At which share of Sr replaced by Ba does the mean nearest-neighbour distance of Sr2I2O (Ibam) reach 2.9843 Å, within 0.0090 Å? To answer this, calculations with MACE-MPA-0 in MACE are run at several settings. For this question we are restricted to runs at 0, 25, 50, 75 and 100 %.

At 0 %, the initial run gives a value of 2.8008 Å.

With the first setting at the end of the range giving a value that is too low, there is only one direction left in which to look. The search therefore continues with 25 %, which yields 2.8152 Å.

That step was in the right direction but too small, and a run further along at 50 % yields 2.8734 Å.

The linear estimate based on the two most recent runs is about 98 %. Since 100 % is the nearest setting available, we calculate there and find 2.9795 Å.

That is within the tolerance around the target of 2.9843 Å, which brings the search to an end.